Using GPAW 26.7.0 and PBE, a series of runs was performed on Li2Au3Cl6 (C2/m) to locate the pressure at which its volume per atom equals 23.1 Å³ within 0.5 Å³. Only the following settings can be computed: 0, 1.5, 3 and 4.5 GPa.

A first calculation at 3 GPa gives a value of 21.0 Å³. The result up to this point is too low. Given that pressure lowers the volume per atom, the setting 1.5 GPa is taken next, and it gives 22.2 Å³. The last two runs, joined by a straight line, point to approximately 0.4 GPa. At 0 GPa, the closest available setting, the value is 24.8 Å³. The target of 23.1 Å³ lies between the results for 0 GPa and 1.5 GPa, which are neighbouring settings, but neither result falls within the tolerance. The closer of the two is 1.5 GPa, with 22.2 Å³. Linear interpolation between the two results places the target at about 1.0 GPa.